The question is at which strain along [1-100] under uniaxial stress the uniaxial stress of WMoSe2S2 (P-3m1) reaches -1.3 GPa, within 0.2 GPa. It is answered by calculations with PET-MAD-S 1.6+D3(BJ) in UPET. At settings other than -1, -0.5, +0.5 and +1 %, no runs could be done.

The first run, at -1 %, gives -1.9 GPa. The current result is too low, and more stretching needs more tensile stress. This fixes the side on which the next setting is chosen. At +0.5 % the calculation gives 1.0 GPa. By a linear estimate based on the last two runs, the target lies at about -0.69 %. The next run is therefore at -0.5 %, with the result -0.9 GPa. No available setting meets the tolerance. The target of -1.3 GPa lies between the results for the neighbouring settings -1 % and -0.5 %, of which -0.5 % comes closer, at -0.9 GPa. A straight line through the two results reaches the target near -0.70 %.

The following table records each run in the sequence in which it was made.

```json
[
  {"strain (%)": -1, "uniaxial stress (GPa)": -1.9},
  {"strain (%)": 0.5, "uniaxial stress (GPa)": 1.0},
  {"strain (%)": -0.5, "uniaxial stress (GPa)": -0.9}
]
```